Our question is which of 11 sulfur-doped crystals that contain phosphorus has a substitution energy equal to -0.34 eV, within a tolerance of 0.02 eV. We answer it by calculating one candidate at a time, with PBEsol in Quantum ESPRESSO. We start from earlier calculations, which provide the distance to the site's neighbours of each candidate. The following table summarizes them.

```
candidate   crystal structure                                                               defect  mean distance to neighbours (Å)
B5As2P3                  Imm2                                            S-doped, cell of 30 atoms                             2.00
GaInP2                  P-4m2                                            S-doped, cell of 32 atoms                             2.54
In3As2P                  P3m1                                            S-doped, cell of 24 atoms                             2.66
Al4As3P                  Pmm2   S-doped, −2.4% biaxial strain in the (001) plane, cell of 32 atoms                             2.42
Al2AsP                    R3m  S-doped, +1.5% biaxial strain in the (0001) plane, cell of 28 atoms                             2.45
GaIn5As5P                P3m1                                            S-doped, cell of 36 atoms                             2.63
GaIn2P3                 I-4m2                                            S-doped, cell of 30 atoms                             2.60
Ga2InAsP2                P3m1                                            S-doped, cell of 24 atoms                             2.50
Al2Ga2PN3                P3m1                                            S-doped, cell of 32 atoms                             2.30
Y2PCl3                 P4/mmm                                            S-doped, cell of 24 atoms                             2.77
TaNb5As3P3                 C2                                            S-doped, cell of 36 atoms                             2.54
```

It helps to know a trend seen in earlier results for sulfur-doped crystals that contain phosphorus: a larger distance to the site's neighbours usually comes with a lower substitution energy. We rely on this trend when picking candidates.

The first candidate is S-doped B5As2P3, with a calculated substitution energy of 1.66 eV.

We are above the target, so we look for a larger distance to the site's neighbours. The choice falls on S-doped Al2AsP, with 2.45 Å, which gives -0.06 eV.

This is too high, so we next choose a crystal with a larger distance to the site's neighbours: S-doped Ga2InAsP2, whose distance to the site's neighbours is 2.50 Å. It gives 0.21 eV.

The result for S-doped Ga2InAsP2 has moved away from the target, contrary to the rule of thumb. This shows that the distance to the site's neighbours is not the only factor that matters. Since the value is too high, the next candidate should have a larger distance to the site's neighbours. We take S-doped GaIn5As5P (2.63 Å) and find -0.33 eV.

This is the crystal we were looking for, and the search ends here after four runs.